Sought: a crystal among 14 crystals of four elements with a band gap of 2.519 eV, to within 0.100 eV. Calculations use PBE0 in VASP, one candidate after another. Before these calculations, all structures had been relaxed with PBEsol. The known mean atomic masses of the candidates are listed below.

```
candidate            mean atomic mass (u)
ScBiSeO2 (I4mm)                     72.98
Al10GaInN12 (C2/m)                  25.94
Sc2GaInO6 (P-3m1)                   37.04
Sr3Ti2SnO9 (P4/mmm)                 41.42
CaTa4Sn3O14 (R-3m)                  61.09
Ba2ZrTiO6 (P4/mmm)                  50.97
Ga5SbAs2P2 (I-4m2)                  68.22
HfTiPb2O6 (Amm2)                    73.68
Cs8BrN2Cl (F-43m)                  100.55
KScHf2O6 (P4/mmm)                   53.70
BaCaTi2O6 (P4/mmm)                  36.91
BaSrTi2O6 (P4mm)                    41.67
Mg4Te2SeS (Amm2)                    57.93
BaSr3Sn2O8 (Cm)                     54.69
```

Earlier results for crystals of four elements show that those with a higher mean atomic mass mostly have a smaller band gap, and this guides the choice.

The search starts with Sc2GaInO6, which gives 4.526 eV. The result is too high. Next is Ga5SbAs2P2, whose mean atomic mass is higher at 68.22 u, and it gives 2.004 eV. A straight line through the last two results puts the target at a mean atomic mass of about 61.85 u. Of those left, CaTa4Sn3O14 comes nearest (61.09 u), and it gives 2.772 eV. After three runs, the search ends without a match. The results and the search rule point to a mean atomic mass between 61.09 u and 68.22 u, and none of the remaining untried candidates lies in that range. The closest was CaTa4Sn3O14, with 2.772 eV.